The question is which pressure brings the volume per atom of NbMnP2 (P-3m1) to 14.16 Å³, within 0.02 Å³. It is answered with PBE in VASP. The data set covers 0, 1.5, 3 and 4.5 GPa and no other settings.

We start at 0 GPa. This gives 14.43 Å³. The last value was too high. It is known that pressure lowers the volume per atom. The next run therefore uses 3 GPa, and the result is 14.15 Å³. This is within the tolerance. The search ends here.